At which strain along [0001] under uniaxial stress does the density of LaInO3 (R-3c) reach 7.271 g/cm³, within 0.008 g/cm³? Calculations with PBEsol in VASP answer this. Runs can only be done at -2, -1, 0, +1 and +2 %. Nothing in between is available.

Starting at 0 %, the calculation returns 7.187 g/cm³.

So far the result is too low. It is known that stretching a crystal usually lowers its density. This points to -2 % as the next setting, and it gives 7.266 g/cm³.

The target of 7.271 g/cm³ is met within the tolerance, and the search finishes after two runs.